Goal: a density of 7.423 g/cm³ for Cd2SnO4 (Pbam), within 0.020 g/cm³, by choosing the biaxial strain in the (100) plane. Method: HSE06, run in the unnamed plane-wave code. Runs are available only at -2.4, -1.2, 0, +1.2 and +2.4 %.

At 0 %, the first run yields 7.633 g/cm³. So far the value is too high. We know that stretching a crystal usually lowers its density. The search therefore moves to +1.2 %. The result is 7.525 g/cm³. The last two runs define a straight line. That line hits the target at roughly +2.3 %. The run at +2.4 %, the nearest setting, gives 7.416 g/cm³. That result is close enough to the target of 7.423 g/cm³. The search stops here.

All runs so far are collected below in the order in which they were carried out.

```
strain (%)	density (g/cm³)
0	7.633
1.2	7.525
2.4	7.416
```